The biaxial strain in the (100) plane at which the band gap of ZnGeN2 (Pna2_1) reaches 2.07 eV, within 0.01 eV, is sought. It is determined by calculations with PBE+U in VASP. All crystal structures had first been relaxed with PBE before the values were calculated. The available settings are restricted to -1.5, -1, -0.5 and 0 %.

The first run, at 0 %, gives 1.94 eV. The first run was made at an extreme of the available settings, and the value obtained was too low. Only the settings on one side therefore remain, and -1 % is taken next. It gives 2.07 eV. Agreement with the target within the tolerance is reached, and the search is closed, two runs having been made.